### Searching films that contain hafnium for a target surface energy

The task is to find, among 11 films that contain hafnium, a crystal with a surface energy of 1.74 J/m², to within 0.04 J/m². Each candidate is calculated separately with SevenNet-0 in SevenNet 0.13.0.

Earlier calculations give the mean nearest-neighbour distance for every candidate. These values are collected in the following table.

| candidate | crystal structure | film | mean nearest-neighbour distance (Å) |
|---|---|---|---|
| HfRh3(111) | Cu3Au type | 4.5 Å | 2.656 |
| HfSiO4(010) | Cmmm | 16.3 Å | 1.856 |
| HfCoNiSi2(100) | I-4m2 | 3.7 Å | 2.359 |
| Hf2S(10-10) | P6_3/mmc | 11.7 Å | 2.602 |
| ZrHfSi2(010) | Pmc2_1 | 15.9 Å | 2.585 |
| HfNi(001) | Cmcm | 10.2 Å | 2.570 |
| HfMoSi(001) | Pnma | 12.3 Å | 2.598 |
| Sr2HfTiO6(100) | I4/m | 8.4 Å | 2.060 |
| HfTiO4(001) | P2/c | 7.6 Å | 1.942 |
| HfO2(001) | Pnma | 9.8 Å | 2.058 |
| HfIrSi2(100) | Pmn2_1 | 6.1 Å | 2.500 |

The search is guided by earlier results for films that contain hafnium: where the mean nearest-neighbour distance is larger, the surface energy is mostly higher too.

We start with HfIrSi2(100) and obtain a surface energy of 1.06 J/m².

The value is too low. HfRh3(111), with a larger mean nearest-neighbour distance of 2.656 Å, comes next and gives 1.75 J/m².

This crystal meets the target of 1.74 J/m², and the search stops here.